Searching among crystals that contain gallium for a chosen band gap

Calculations with HSE06+D3(BJ)-ATM, run in the unnamed plane-wave code, are used here to find which of 10 crystals that contain gallium has a band gap of 3.2 eV, within a tolerance of 0.1 eV, testing one candidate at a time. Before these calculations, each structure was relaxed with another method, PBE. The mean atomic mass of every candidate is already known and is listed in the table below.

| candidate | mean atomic mass (u) |
|---|---|
| Y2AlGa2InN6 (P1) | 45.26 |
| Y2ScGaN4 (R-3m) | 43.56 |
| AlGa4In3P8 (Pm) | 56.13 |
| AlGaIn2O6 (Pm) | 42.23 |
| Ga2PN (P-4m2) | 46.11 |
| Al2Ga2SbAs2P (P2) | 62.00 |
| GaInSb2 (R3m) | 107.02 |
| Ca2Ga2O5 (Ima2) | 33.29 |
| ScAlGa2N4 (Pm) | 33.43 |
| AlGaIn5N7 (R3m) | 54.92 |

Earlier results for crystals that contain gallium show that those with a higher mean atomic mass mostly have a smaller band gap. This trend guides the choice among the candidates.

1. We start with AlGa4In3P8. Its band gap is 1.9 eV.
2. To bring the value up toward the target, we take ScAlGa2N4, with a lower mean atomic mass of 33.43 u. Its result is 3.8 eV.
3. A linear estimate from the two latest results suggests a mean atomic mass of roughly 40.60 u. Among those not yet tried, AlGaIn2O6 is nearest, with 42.23 u. Its result is 3.2 eV.

This is close enough to the target of 3.2 eV, so this crystal is the one the search was looking for, found after three runs.